Sought: a crystal, out of 10 crystals that contain tungsten, whose maximum zone-centre phonon frequency without LO shift is within 30.0 cm⁻¹ of 358.0 cm⁻¹. Method: PET-OMAD-S. Program: UPET. One candidate per run. Each candidate is listed with its mean atomic mass, which is already known.

| candidate | mean atomic mass (u) |
|---|---|
| WSe3 (Imma) | 105.2 |
| TaW2Si3 (Cm) | 105.5 |
| WTeS (F-43m) | 114.5 |
| WSO6 (P4/mmm) | 39.0 |
| HfW3O8 (P2/m) | 71.5 |
| TiRu5W4 (P4/mmm) | 128.9 |
| HfWMoC3 (P3m1) | 82.4 |
| W5Mo2C7 (Cm) | 85.4 |
| WO3 (P4/nmm) | 58.0 |
| TiWO5 (I4mm) | 44.5 |

Earlier results for crystals that contain tungsten show that those with a higher mean atomic mass mostly have a lower maximum zone-centre phonon frequency without LO shift. This guides the choice of candidates. Run 1: HfWMoC3, maximum zone-centre phonon frequency without LO shift 675.6 cm⁻¹. Above target, so the next choice is WTeS, with a higher mean atomic mass of 114.5 u. It yields 414.2 cm⁻¹. Linear estimate from the last two points: target at a mean atomic mass of about 121.4 u. Closest remaining candidate: TiRu5W4, at 128.9 u. Result: 285.8 cm⁻¹. The closest result was that of WTeS, 414.2 cm⁻¹. By the computed values and the search rule, the wanted mean atomic mass lies between 114.5 u and 128.9 u. The list of untried candidates contains none in this range, and the search ends here without a match.